## Finding the biaxial strain in the (0001) plane that gives Al2GaAs2P (P3m1) a chosen volume per atom

In this part I wanted to find out at which biaxial strain in the (0001) plane the volume per atom of Al2GaAs2P (P3m1) reaches 22.56 Å³, within 0.04 Å³. To answer this I ran calculations with rSCAN in GPAW 26.7.0. I could only run the calculations at 0, +0.75, +1.5 and +2.25 %.

My first run, at +2.25 %, gave 22.84 Å³.

The value so far was too high. Since stretching a crystal usually gives it more volume, I moved to +0.75 %, which gave 22.33 Å³.

The straight line through the two most recent points meets the target at about +1.43 %, so I chose +1.5 % as the nearest possible setting. This gave 22.58 Å³.

That is close enough to the target of 22.56 Å³, and the search ended after three runs.